Search among crystals of space group P-4m2 for a given mean nearest-neighbour distance

The task is to find, among 11 crystals of space group P-4m2, one with a mean nearest-neighbour distance of 2.67 Å to within 0.02 Å. Candidates are calculated one by one with PBE in VASP.

The following table gives the known mean atomic mass of every candidate.

| candidate | mean atomic mass (u) |
|---|---|
| MgCdTe2 | 98.0 |
| CdHgTeS | 118.2 |
| KLiTiN2 | 24.4 |
| Zr2HfGeO8 | 46.8 |
| NiPd2IrGe2 | 101.5 |
| ScInCdC2 | 59.2 |
| Zn3CdTe2S2 | 78.5 |
| Al2AsP | 40.0 |
| Nb6GaSb | 93.6 |
| Zn2PCl | 49.3 |
| MnFeCo3Ni3 | 58.0 |

Earlier results for crystals of space group P-4m2 show that those with a higher mean atomic mass mostly have a larger mean nearest-neighbour distance. This guides the choice of candidate.

The first candidate is Zn2PCl, with a mean nearest-neighbour distance of 2.46 Å.

The result falls short of the target. The next candidate is therefore Zn3CdTe2S2, whose mean atomic mass is higher at 78.5 u, and it yields 2.53 Å.

The value lies below the target, so MgCdTe2, whose mean atomic mass of 98.0 u is higher, is calculated next, giving 2.83 Å.

Drawing a straight line through the two latest results gives a mean atomic mass of roughly 87.6 u. Nb6GaSb, with 93.6 u, is nearest among those remaining and returns 2.66 Å.

With the target of 2.67 Å met within the tolerance, the search ends here, after four runs, with this crystal.